Which of 9 crystals that contain indium has an elastic constant C12 of 43 GPa, within 3 GPa? The elastic constant C12 is calculated for one candidate at a time with PET-MAD-S 1.6+D3(BJ) in UPET 0.3.1.

Candidates and their volume per atom, from prior calculations:

| candidate | volume per atom (Å³) |
|---|---|
| Ga2InSb3 (P3m1) | 30.4 |
| In4SbAsP2 (P-4m2) | 28.1 |
| Ga3InTe4 (P3m1) | 31.4 |
| ScGaInN3 (P3m1) | 10.9 |
| In2CS (P3m1) | 20.6 |
| Ga2In2SeS3 (P3m1) | 24.5 |
| Ga3InSe4 (P3m1) | 25.5 |
| InGeTe3 (R-3) | 31.0 |
| Sc2InN3 (P-3m1) | 11.6 |

Trend from earlier results, limited to crystals that contain indium: larger volume per atom, mostly lower elastic constant C12. Candidates are picked accordingly. The first candidate is Ga3InTe4, with a calculated elastic constant C12 of 20 GPa. The value is below the target, so Ga3InSe4 comes next. Its volume per atom, 25.5 Å³, is smaller, and its result is 26 GPa. Too low. The next choice is Ga2In2SeS3, whose volume per atom is smaller at 24.5 Å³. It yields 30 GPa. The result falls short of the target. Next is a crystal with a smaller volume per atom, In2CS (20.6 Å³), which gives 55 GPa. After four runs, no match was found. The results so far and the rule that guided the search place the wanted volume per atom between 20.6 Å³ and 24.5 Å³, and no untried candidate falls in that range. The closest result was that of In2CS, at 55 GPa.